Which of 13 crystals of space group R-3 that contain oxygen has a density of 6.17 g/cm³, within 0.10 g/cm³? We calculate the density one candidate at a time with PBE in GPAW 26.7.0. The candidates and their known mean atomic masses:

| candidate | mean atomic mass (u) |
|---|---|
| GePbB2O6 | 39.74 |
| TiMnO3 | 30.16 |
| MgHfO3 | 50.16 |
| MgTiO3 | 24.03 |
| MnFeO3 | 31.76 |
| MgZrO3 | 32.71 |
| CdSnO3 | 55.82 |
| Na2MoSnO6 | 35.66 |
| W3MoO12 | 52.47 |
| MoGeH2O6 | 26.66 |
| Ba2LaTaO6 | 69.05 |
| MoSiH2O6 | 22.20 |
| TiGeO3 | 33.70 |

We let earlier results guide the choice: for crystals of space group R-3 that contain oxygen, the density is mostly higher where the mean atomic mass is higher.

MgTiO3 comes first. Its density is 3.79 g/cm³. The value lies below the target, so the next candidate has a higher mean atomic mass: W3MoO12 at 52.47 u, giving 6.23 g/cm³. The result satisfies the target 6.17 g/cm³, so the search ends here. It takes two runs.